## Matching a wanted change in volume per atom within point defects in crystals that contain nitrogen

This section describes a search over 12 point defects in crystals that contain nitrogen. The target is a change in volume per atom of 2.8 %, with a tolerance of 0.4 %, and each change in volume per atom is computed with LDA in VASP, one candidate at a time.

Earlier calculations provide the distance to the site's neighbours of every candidate, as summarized in the following table.

```
candidate,crystal structure,defect,mean distance to neighbours (Å)
Al5GaPN5,P3m1,"Cd-doped, cell of 36 atoms",2.194
Zr5Hf3N8,P-6m2,11.1% Ti,2.207
Si2GeSn3N8,Pm,"B-doped, cell of 28 atoms",1.780
AlInSbN,R3m,25% Se,2.379
GaAlN2,P3m1,"Zn-doped, cell of 36 atoms",1.981
Nb5MoN6,P-6m2,20% Bi,2.781
ScGaN2,R-3m,"Si-doped, cell of 28 atoms",2.493
Al2Ga2AsN3,Cm,25% Pb,2.351
Mg2SiSnN4,I-4,"S-doped, cell of 32 atoms",2.181
InN,zinc blende,12.5% Zr,2.076
YSc2N3,P-3m1,"Ti-doped, cell of 24 atoms",2.166
Ga6AsP2N3,P31m,5.56% Zn,2.163
```

Earlier results for point defects in crystals that contain nitrogen show that those with a larger distance to the site's neighbours mostly also have a larger change in volume per atom. We used this to guide the choice of candidates.

The first candidate is Si-doped ScGaN2, and its change in volume per atom comes out as 7.0 %.

To bring the value down, we take Zr5Hf3N8 with 11.1% Ti, which has a smaller distance to the site's neighbours (2.207 Å). This gives −0.7 %.

A linear estimate from the last two results gives a distance to the site's neighbours of about 2.337 Å. The closest remaining candidate is Al2Ga2AsN3 with 25% Pb, at 2.351 Å. It gives 5.3 %.

After three runs, the search ends without a match. The results so far and the rule that guided the search both point to a wanted crystal with a distance to the site's neighbours between 2.207 Å and 2.351 Å, but none of the candidates not yet tried falls in that range. The closest result was that of Al2Ga2AsN3 with 25% Pb, at 5.3 %.